**The minimum direct gap of AgCl (rock salt) as a function of biaxial strain in the (001) plane**

To determine the biaxial strain in the (001) plane that gives AgCl (rock salt) a minimum direct gap of 3.268 eV (within 0.007 eV), I performed calculations with LDA in SIESTA. The available data are limited to the settings -1, 0, +1 and +2 %.

At 0 %, the starting point, the result is 3.292 eV. The result exceeds the target. To learn which way to proceed, I ran a second calculation at −1 %, with the result 3.335 eV. A straight line through the last two runs reaches the target at about +0.6 %. The nearest available setting is +1 %, and there I obtain 3.267 eV. This lies within the tolerance of the target, so I end the search here, after three runs.